We are looking among 14 crystals that contain selenium for one with a band gap of 1.319 eV, give or take 0.100 eV. Each candidate is calculated separately with GLLB-SC in GPAW 26.7.0. The crystal structures were relaxed beforehand with HSE06+D3, a different method from the one used here. We already have the mean atomic mass of each candidate, shown below.

\begin{tabular}{lrr}
\hline
candidate & structure & mean atomic mass (u) \\
\hline
GaSe & P-6m2 & 74.35 \\
AlIn2Se3 & P1 & 82.26 \\
Bi4P2Se3 & P-3m1 & 126.09 \\
ZrSeS & P1 & 67.42 \\
Se2C & Pnma & 56.65 \\
InSe & P6\_3/mmc & 96.90 \\
W2TeSe2S & P3m1 & 114.21 \\
InSe & R3m & 96.90 \\
As2Se3 & C2/m & 77.35 \\
SnSe2 & P6\_3mc & 92.22 \\
GeSeS & Pc & 61.22 \\
Zr3Se5S & R3 & 77.84 \\
GaSe & R3m & 74.35 \\
Se2C & rutile & 56.65 \\
\hline
\end{tabular}

In earlier results for crystals that contain selenium, the band gap was mostly smaller where the mean atomic mass was higher. This tells us which candidate to try next. First up is InSe (R3m), which gives 1.117 eV. Since that is too low, we choose SnSe2, with a lower mean atomic mass of 92.22 u, and obtain 1.285 eV. The search stops with this crystal, since it is the one we were looking for.